My question here is simple: what pressure brings the lattice parameter c of Y2TaN3O (Immm) to 12.0447 Å, give or take 0.0100 Å? To find out, I ran r2SCAN+D3(BJ) calculations in the unnamed plane-wave code. The settings available to me were limited to 0, 5, 10 and 15 GPa.

I started at 0 GPa and got 12.2285 Å. So far the value was too high. It is well established that pressure usually shortens the lattice parameters, so the next setting to try was 5 GPa, and it gave 12.1335 Å. The linear estimate from the last two runs is about 9.7 GPa. The nearest setting I can use is 10 GPa, which gives 12.0462 Å. This falls within the tolerance, and I stopped there.

For completeness, here are all the runs described above, in the order I made them.

\begin{tabular}{lr}
\hline
pressure (GPa) & c (Å) \\
\hline
0 & 12.2285 \\
5 & 12.1335 \\
10 & 12.0462 \\
\hline
\end{tabular}